At which strain along [1-100] under uniaxial stress does the mean nearest-neighbour distance of AlP (wurtzite) come to 2.3856 Å, within 0.0006 Å? I tried to answer this with PBEsol calculations in SIESTA. The settings available to me were limited to 0, +1, +2 and +3 %.

I began with +3 %, which gives 2.3867 Å. So far the value was too high. It is well established that stretching a crystal usually moves its atoms apart, so the next setting to try was +1 %, and it gave 2.3806 Å. The target falls somewhere between +1 % and +3 %. At +2 %, between the two, I get 2.3836 Å. The search finishes without a match. The target of 2.3856 Å falls between the results for the neighbouring settings +2 % and +3 %, yet both miss it by more than the tolerance. I would pick +3 %, at 2.3867 Å, as the closest, and a straight line between the two results crosses the target at roughly +2.6 %.

For completeness, here are all the runs described above, in the order I made them.

```
strain (%),mean nearest-neighbour distance (Å)
3,2.3867
1,2.3806
2,2.3836
```